### Cu2GeSe3 (Imm2): determination of the biaxial strain in the (001) plane that yields a target volume per atom

The biaxial strain in the (001) plane at which the volume per atom of Cu2GeSe3 (Imm2) equals 21.66 Å³ within 0.01 Å³ is sought. Calculations are carried out with r2SCAN in VASP 6.6.1. Calculations can be performed only at -0.5, 0, +0.5 and +1 %.

A first calculation at 0 % yields 21.58 Å³. The value obtained so far is too low. Since stretching a crystal usually gives it more volume, the next run is made with +1 %, which gives 21.74 Å³. The last two runs are joined by a straight line, which meets the target at roughly +0.50 %. A run at +0.5 %, the nearest available setting, yields 21.66 Å³. With this result inside the tolerance, the search is complete after three runs.